Screening of crystals with the spinel structure for a specified lattice parameter a

Which of the 13 crystals with the spinel structure has a lattice parameter a of 8.1695 Å, within 0.1000 Å? To answer this, candidates were calculated one after another with SevenNet-l3i5 in SevenNet 0.13.0. The mean atomic mass, which is already known for every candidate, is listed below.

```
candidate  mean atomic mass (u)
MgAl2Se4                   56.3
ZnIn2Te4                  115.1
MgAl2O4                    20.3
Ga2CuO4                    38.1
Al2CoO4                    25.3
MgCr2Se4                   63.5
Mn2GeO4                    35.2
Mg2SnO4                    33.0
NaTi2O4                    26.1
Mn2ZnS4                    43.4
FeNi2S4                    43.1
LiTi2O4                    23.8
Co2GeO4                    36.4
```

The selection relied on a trend seen in earlier results for crystals with the spinel structure, in which a higher mean atomic mass usually accompanies a larger lattice parameter a. For the first candidate, Co2GeO4, the calculation gave 8.4158 Å. To lower the value, a candidate with a lower mean atomic mass was selected. Mg2SnO4, with 33.0 u, gave 8.6726 Å. Mg2SnO4 did not follow the expected trend and moved the result away from the target. Since the mean atomic mass evidently does not account for everything, further candidates were calculated. To lower the value, a candidate with a lower mean atomic mass was selected. LiTi2O4, with 23.8 u, gave 8.4682 Å. Since the value was too high, MgAl2O4 was calculated next, its mean atomic mass of 20.3 u being lower. The result was 8.1711 Å. As the value lies within the tolerance, this is the crystal sought, found after four runs.